We wanted to find the strain along [001] under uniaxial stress at which the density of CsPbF3 (cubic perovskite) came to 5.737 g/cm³, within 0.004 g/cm³, and answered this with CHGNet 0.3.0+D3(BJ) calculations in the chgnet package. The available settings were -1, -0.5, 0, +0.5 and +1 %, and no calculations were made between or beyond them.

The first run, at +0.5 %, gave 5.711 g/cm³. Given a value that was too low, and given that stretching a crystal usually lowers its density, the search moved to 0 %. The calculation returned 5.735 g/cm³. The result was close enough to 5.737 g/cm³, within the tolerance, and the search stopped here.